The aim was to find which of 9 crystals of space group R-3m has a Young's modulus of 73 GPa to within 10 GPa. Candidates were calculated one after another with UPET at the PET-OMat-S level. Below, the mean nearest-neighbour distance known from earlier calculations is tabulated for each of the candidates.

| candidate | mean nearest-neighbour distance (Å) |
|---|---|
| Al4In | 2.858 |
| Y4InAgHg2 | 3.182 |
| MnW3 | 2.697 |
| AlFe2Sn | 2.517 |
| Ge2TeSe | 2.890 |
| Al4CuRu | 2.522 |
| Hf2PN | 2.380 |
| MgZn3C4N8 | 1.478 |
| TiTa2C2 | 2.171 |

Earlier results for crystals of space group R-3m show that those with a larger mean nearest-neighbour distance mostly have a lower Young's modulus. This trend was used to guide the choice of candidates.

1. Initially, Hf2PN was calculated, and its Young's modulus was found to be 276 GPa.
2. A crystal with a larger mean nearest-neighbour distance was required, since the result was too high. For Y4InAgHg2, with 3.182 Å, the calculation yielded 56 GPa.
3. Since the value fell short of the target, Ge2TeSe, with a smaller mean nearest-neighbour distance of 2.890 Å, was calculated next, yielding 79 GPa.

This crystal matches the target of 73 GPa within the tolerance and was accordingly taken as the result of the search.